### Finding a target formation energy in crystals of three elements

The task is to find, among 14 crystals of three elements, a crystal with a formation energy of -0.562 eV/atom, give or take 0.100 eV/atom. We compute the candidates one by one with MACE-MPA-0 in MACE. Here is the mean nearest-neighbour distance of each candidate, taken from earlier calculations.

| candidate | structure | mean nearest-neighbour distance (Å) |
|---|---|---|
| Zr3GeO8 | Amm2 | 1.9764 |
| Sc2CO | R-3m | 2.2807 |
| GaCuS2 | P6_3/mmc | 2.2098 |
| NiCu2Ag | P4mm | 2.5564 |
| Zr5P3C2 | R-3m | 2.4818 |
| Mg3GeO4 | Cmmm | 2.1589 |
| Pd2SiGe | Pmm2 | 2.5294 |
| Hf3SnS8 | P-4m2 | 2.5178 |
| Mn5Co3Pt2 | P4/mmm | 2.5609 |
| Al2CuRu | P4/mmm | 2.5781 |
| Ta5Cr5N12 | P321 | 2.0500 |
| Rb6PbO5 | I4mm | 2.5358 |
| SrZrO3 | Amm2 | 2.1783 |
| Hf3TiN4 | Pm-3m | 2.2400 |

For crystals of three elements, those with a larger mean nearest-neighbour distance mostly have a higher formation energy. We use this to choose the next candidate.

We start with Ta5Cr5N12, which gives -0.778 eV/atom. This is too low, so we pick a crystal with a larger mean nearest-neighbour distance: Mg3GeO4, at 2.1589 Å. It gives -2.223 eV/atom. The result for Mg3GeO4 moved away from the target, against the rule of thumb. So the mean nearest-neighbour distance is not all that counts. We continue. Since the result is too low, the next candidate has a larger mean nearest-neighbour distance: Zr5P3C2, at 2.4818 Å, giving -1.117 eV/atom. Below target. Al2CuRu has a larger mean nearest-neighbour distance, 2.5781 Å, and gives -0.531 eV/atom. This crystal fits, and the search is done after four runs.